For Mo2Te3Se (P3m1), we look for the biaxial strain in the (0001) plane at which the minimum direct gap equals 0.763 eV within 0.009 eV. Each run uses TASK in GPAW. The geometries rest on rev-vdW-DF2, with which we relax each crystal before the calculations reported here. The setting must come from the list -1, -0.5, 0, +0.5 and +1 %, as these are the only values at which a run is possible.

A first calculation at +0.5 % returns 0.790 eV. Too high a value and only one run leave the direction open. A second calculation at 0 % returns 0.835 eV. A linear estimate from the last two runs places the target near +0.80 %. We run at +1 %, the closest available setting, and obtain 0.746 eV. The settings +0.5 % and +1 % are neighbours, and the target 0.763 eV lies between their results, yet neither result falls within the tolerance. The closer of the two is +1 %, with 0.746 eV. A straight line between the two results reaches the target at about +0.81 %.